Finding the biaxial strain in the (0001) plane that gives Al2SbP (R3m) a chosen volume per atom

Our task is to find the biaxial strain in the (0001) plane at which Al2SbP (R3m) has a volume per atom of 24.46 Å³, within 0.06 Å³. Calculations with PET-MAD-S 1.6, run in UPET, will answer it. We can carry out runs at -1.6, -0.8, 0, +0.8 and +1.6 % and at no other settings.

At 0 %, the starting point, the result is 24.79 Å³. So far the value is too high. Physics gives a clear hint here: stretching a crystal usually gives it more volume. Following that hint, we move to -1.6 % and obtain 24.21 Å³.

A linear estimate from the last two runs puts the target near -0.91 %. The nearest setting we can use is -0.8 %, and it gives 24.50 Å³. This is within the tolerance, and the search ends here after three runs.